## A target electron affinity among films that contain oxygen

We look for an electron affinity of 1.93 eV, within 0.10 eV, among 11 films that contain oxygen. One crystal is calculated at a time. The method is revPBE, and the program is SIESTA 5.4.2.

For reference, the table gives the band gap of all candidates. The numbers are from earlier calculations.

| candidate | crystal structure | film | band gap (eV) |
|---|---|---|---|
| In2O3(0001) | R-3c | 9.8 Å | 1.352 |
| NaBiO2(001) | C2/c | 4.8 Å | 2.263 |
| HfO2(001) | rutile | 6.4 Å | 4.297 |
| YTaO4(100) | I-4m2 | 6.0 Å | 1.685 |
| Ag2O(111) | – | 8 Å, O at the surface | 0.669 |
| Ag6SO2(111) | – | 8 Å, S at the surface | 0.935 |
| Ta2O5(010) | Pmmn | 13.1 Å | 1.129 |
| TiSnO4(010) | – | 10 Å, O at the surface | 1.358 |
| Nb2O5(100) | C2/m | 6.5 Å | 1.850 |
| Ag6SeO2(111) | – | 8 Å, Se at the surface | 0.881 |
| TiO2(001) | C2/m | 12.5 Å | 2.459 |

Among films that contain oxygen, a larger band gap usually goes with a smaller electron affinity. The search uses this to pick the next candidate.

First, Ta2O5(010) is calculated. It gives 4.10 eV. The result is above the target. The next candidate should have a larger band gap. That is TiO2(001), at 2.459 eV, which gives 4.25 eV. TiO2(001) did not follow the tendency. Its result is further from the target. The band gap is not the whole story, and the search goes on. With the result above the target, the search moved to HfO2(001), whose band gap is larger at 4.297 eV, and obtained 1.89 eV. This crystal meets the target. No further candidates were checked.